## Screening crystals that contain bromine by band gap

Here we search 9 crystals that contain bromine for a band gap of 1.99 eV, to within 0.08 eV. Each candidate is calculated in turn with TPSS, using VASP 6.6.1. Before these calculations, the crystal structures were relaxed with r2SCAN. Here is the mean atomic mass of every candidate, which is known beforehand.

```json
[
  {"candidate": "Cu2SbBr", "structure": "R-3m", "mean atomic mass (u)": 82.2},
  {"candidate": "CsBr2F", "structure": "P4/mmm", "mean atomic mass (u)": 77.9},
  {"candidate": "Cs2CdPbBr3Cl3", "structure": "Pmmm", "mean atomic mass (u)": 93.1},
  {"candidate": "H4BrN", "structure": "P-43m", "mean atomic mass (u)": 16.3},
  {"candidate": "Y2MgP2Br2", "structure": "R3m", "mean atomic mass (u)": 60.6},
  {"candidate": "Y2ZnP2Br2", "structure": "R3m", "mean atomic mass (u)": 66.4},
  {"candidate": "Y2CdP2Br2", "structure": "R3m", "mean atomic mass (u)": 73.1},
  {"candidate": "TlHgBr3", "structure": "cubic perovskite", "mean atomic mass (u)": 128.9},
  {"candidate": "HfTiBr6", "structure": "Fm-3m", "mean atomic mass (u)": 88.2}
]
```

In earlier results for crystals that contain bromine, a smaller band gap mostly came with a higher mean atomic mass, so the mean atomic mass serves as a guide.

We start with Cs2CdPbBr3Cl3. Its band gap comes out at 1.25 eV.

That is too low, so a crystal with a lower mean atomic mass is next: CsBr2F, whose mean atomic mass is 77.9 u. It gives 2.00 eV.

This crystal fits the target, and the search ends here.